Target: an effective electron mass of 0.38 mₑ, within 0.04 mₑ, among 12 crystals of space group Cm. Calculations are PBE in GPAW 26.7.0, one candidate per run.

From earlier calculations I already have the minimum direct gap of each candidate:

\begin{tabular}{lr}
\hline
candidate & minimum direct gap (eV) \\
\hline
BiSbTe2Se & 0.36 \\
Hg4B3SbO10 & 1.62 \\
Cd2SeS & 0.72 \\
Y2ScInN4 & 1.38 \\
Na3Li2Ag3Se4 & 0.41 \\
Zn5Cd3Se3S5 & 1.08 \\
Al2GaIn2As5 & 0.38 \\
Cd2TeSe & 0.43 \\
MgZn4O5 & 1.07 \\
AlGa2SbAs2 & 0.35 \\
TaVO5 & 1.76 \\
ZnCdHg2S4 & 0.35 \\
\hline
\end{tabular}

I go by a trend among crystals of space group Cm: a larger minimum direct gap usually comes with a larger effective electron mass.

1. Starting with MgZn4O5, I get an effective electron mass of 0.19 mₑ.
2. Too low. I moved to Zn5Cd3Se3S5, whose minimum direct gap is larger (1.08 eV), and got 0.12 mₑ.
3. I expected Zn5Cd3Se3S5 to come closer, but it moved away. The minimum direct gap does not tell the whole story. To bring the value up I chose Y2ScInN4, whose minimum direct gap of 1.38 eV is larger. Its result is 0.38 mₑ.

Close enough to 0.38 mₑ. This is the one.